I searched 12 crystals that contain antimony for a Debye temperature of 476 K, allowing 5 K either way, calculating one candidate at a time with PET-MAD-S 1.6 in UPET.

I already had the mean atomic mass of each candidate. The list follows.

| candidate | structure | mean atomic mass (u) |
|---|---|---|
| InAu2Sb | P-6m2 | 158 |
| GaBSbN | Pmn2_1 | 54 |
| InCu2Sb | P-6m2 | 91 |
| In5Sb2As3 | Cm | 104 |
| Al5Sb4P | Imm2 | 65 |
| AlGaIn2Sb2As2 | P-4m2 | 90 |
| Ca6Ag6SbAsP4 | P-6 | 67 |
| Al2SbAs | Pmm2 | 63 |
| Cs2Mg2SbP | P4mm | 78 |
| AlIn3SbAsP2 | Ima2 | 79 |
| Na4Ag2SbAs | Amm2 | 63 |
| Al3InSb2P2 | Pmm2 | 63 |

In my earlier results for crystals that contain antimony, those with a higher mean atomic mass mostly have a lower Debye temperature. I used this to guide the choice, but only within crystals that contain antimony.

1. I calculated InCu2Sb first. The result was 227 K.
2. Too low. I picked GaBSbN next, with a lower mean atomic mass of 54 u, and obtained 477 K.

With this result within the tolerance, the search is over after two runs, and this is the crystal I was after.